We want to find the biaxial strain in the (001) plane at which LiC (Immm) has a band gap of 3.387 eV, to within 0.020 eV, using PBEsol+D3 calculations in GPAW 26.7.0. Before these calculations, all structures were relaxed with PBE. Calculations are available only at the following settings: -2, -1, 0, +1 and +2 %.

Starting at 0 %, the result is 3.227 eV. That falls short of the target. To learn which direction helps, we make a second run at +1 %, which gives 3.308 eV. Drawing a straight line through the two most recent results, the target lies at roughly +2.0 %. At the nearest setting, +2 %, the result is 3.385 eV. The result lies within the tolerance of the target value, so no further runs are needed.